# Identification of a crystal with a specified defect formation energy among zinc vacancies

Among 12 zinc vacancies, a crystal with a defect formation energy of 1.86 eV ± 0.20 eV is sought. Candidates are calculated one after another using VASP 6.6.1 at the PBEsol level. Values of outward shift of the neighbours from earlier calculations are given for all candidates in the following table.

```
candidate   crystal structure                                                               defect  mean outward shift of neighbours (Å)
Mg3ZnO4                  Cmmm  Zn vacancy, −1% biaxial strain in the (001) plane, cell of 31 atoms                                  0.10
ZnCdHgSe3                Imm2                                         Zn vacancy, cell of 29 atoms                                 -0.09
Zn2CdHgS4                P3m1                           Zn vacancy (site 2 of 2), cell of 31 atoms                                 -0.03
Zn2AgAu               Heusler                                         Zn vacancy, cell of 31 atoms                                 -0.08
MgZnGe2O6                  R3                                         Zn vacancy, cell of 39 atoms                                  0.08
HgZnTe2                 P-4m2                                         Zn vacancy, cell of 31 atoms                                 -0.21
MgZnSe2                  P3m1                                         Zn vacancy, cell of 35 atoms                                 -0.02
Mg2ZnCdO4                R-3m                                         Zn vacancy, cell of 31 atoms                                  0.10
Mg3Zn4O7                  R3m                           Zn vacancy (site 1 of 4), cell of 41 atoms                                  0.26
Zn4Si3GeN8                 P1                           Zn vacancy (site 1 of 4), cell of 31 atoms                                  0.12
ZnNi                   P4/mmm                                         Zn vacancy, cell of 31 atoms                                 -0.04
Mg2Zn2CdO5                R3m                           Zn vacancy (site 1 of 2), cell of 29 atoms                                  0.27
```

Among zinc vacancies, a larger outward shift of the neighbours has mostly been found together with a higher defect formation energy in earlier results, and the search is guided accordingly. A first calculation for the Zn vacancy in Mg3ZnO4 gave a defect formation energy of 5.22 eV. To bring the value down, the search moved to a smaller outward shift of the neighbours: the Zn vacancy in HgZnTe2, with -0.21 Å, gave 1.86 eV. The target of 1.86 eV is thereby met within the tolerance, and this crystal is identified as the one sought.